### A screen of crystals of four elements for a chosen net spin moment per atom

We screened 12 crystals of four elements for a net spin moment per atom of 1.04 μB, within 0.05 μB, by calculating one candidate at a time with r2SCAN in VASP 6.6.1. The calculations were carried out on structures relaxed with PBEsol.

Values of the density of states near the Fermi level from earlier calculations were available for all candidates and are given below.

```
candidate   structure  DOS within 0.2 eV of the Fermi level (states/eV per atom)
Cr2WMoN4         Pmm2                                                      0.428
CoNiPdPt         Pmmm                                                      0.941
Na5NiSN2       P4/mmm                                                      0.515
Fe3NiPtIr        P4mm                                                      0.900
NiPt2RuSi4         Pm                                                      0.258
Al4CoNiPt2       I4mm                                                      0.348
Fe3Co3PtW       P-4m2                                                      0.630
CoCuPdPt         Pmmm                                                      0.617
ScInCo6N2      P4/mmm                                                      0.311
TaRuSn2O6       Fm-3m                                                      0.279
CdFe4P4S       I4/mmm                                                      0.789
HfTiCr2N2          Pm                                                      0.323
```

Earlier results for crystals of four elements showed that those with a higher density of states near the Fermi level mostly had a larger net spin moment per atom. This trend guided the choice of candidates.

The calculation for NiPt2RuSi4, the first candidate, yielded 0.04 μB. To raise the result, we selected CdFe4P4S, whose density of states near the Fermi level of 0.789 states/eV per atom was higher, and obtained 0.85 μB. From a straight line through the two latest results, the target was expected near a density of states near the Fermi level of 0.914 states/eV per atom. We therefore calculated Fe3NiPtIr, with 0.900 states/eV per atom, and obtained 1.89 μB. The interval from 0.789 states/eV per atom to 0.900 states/eV per atom in density of states near the Fermi level was indicated by the results and the search rule as the location of the wanted crystal. No untried candidate lay within it, so the search was closed. The closest computed value was that of CdFe4P4S, 0.85 μB.